Which shear strain between [110] and [001] gives BP (zinc blende) the band gap I wanted

The question is at which shear strain between [110] and [001] the band gap of BP (zinc blende) reaches 1.96 eV, within 0.01 eV. I answered it with GFN1-xTB calculations in tblite. The only settings I can do runs at are 0, +1.5, +3 and +4.5 %.

My first run was at 0 %, which gives 2.08 eV. With the first run placed at one end of the range of settings and its result too high, all remaining candidates lie on a single side. Among them, +1.5 % comes next, and it gives 2.03 eV. A linear estimate from the last two runs gives roughly +3.6 %, so the next run was at +3 %, the closest I can do, with 1.96 eV. That is within the tolerance, so I stopped there.